Which of 11 crystals of space group Pmmm has a minimum direct gap of 1.3 eV, to within 0.2 eV? The minimum direct gap is calculated with GLLB-SC in GPAW 26.7.0, one candidate at a time. It should be borne in mind that the atomic positions and cell shapes come from a prior relaxation with r2SCAN.

The known mean atomic masses of the candidates are these.

```
candidate  mean atomic mass (u)
TlPbI2Br                 149.06
SnSiO4                    35.13
HfTiO4                    48.39
Si3GeO8                   23.74
Pb8Se5S3                 134.29
Zr3SiO8                   35.81
Y3ScIn2N6                 52.11
Zr3HfO8                   48.35
ZrTiO4                    33.85
Ti2SiSnO8                 30.88
HfTiSi2O8                 34.21
```

For crystals of space group Pmmm, earlier results indicate that the minimum direct gap is mostly smaller where the mean atomic mass is higher. We let this steer the search. The first candidate is SnSiO4, whose minimum direct gap comes out at 4.2 eV. Too high, so a higher mean atomic mass is wanted. We take Pb8Se5S3 (134.29 u), which yields 0.9 eV. That is too low, so we turn to a crystal with a lower mean atomic mass: Y3ScIn2N6, whose mean atomic mass is 52.11 u. It gives 1.3 eV. With this result we have found the crystal sought, and the search ends.